## Search over pressure for a target lattice parameter a of GaIn3Se3S (P3m1)

The aim was to find the pressure at which the lattice parameter a of GaIn3Se3S (P3m1) reached 3.86 Å, within 0.01 Å. This was determined by calculations with r2SCAN+D3(BJ) in VASP 6.6.1. The calculations were restricted to 0, 1, 2 and 4 GPa, and no other settings were available.

The initial setting was 4 GPa, for which 3.82 Å was obtained. The current value was too low, and because pressure usually shortens the lattice parameters, the search turned to the side this implied. At 2 GPa the result was 3.86 Å. This met the target of 3.86 Å within the tolerance, and no further runs were made.